## The biaxial strain in the (010) plane needed for a target strain normal to the plane in W2MoSi6 (C222)

The question for this entry: at which biaxial strain in the (010) plane does the strain normal to the plane of W2MoSi6 (C222) reach -0.24 %, within 0.05 %? We answer it with PET-MAD-S 1.6 calculations in UPET 0.3.1. Only -1, -0.5, +0.5 and +1 % are available as settings for a run.

Our first setting is -1 %. It gives 0.50 %. The current result is too high. It helps to recall that a crystal that is stretched in a plane usually gets thinner across it. Following that, we moved to +0.5 %, with a result of -0.22 %. This is within the tolerance, and the search is complete after two runs.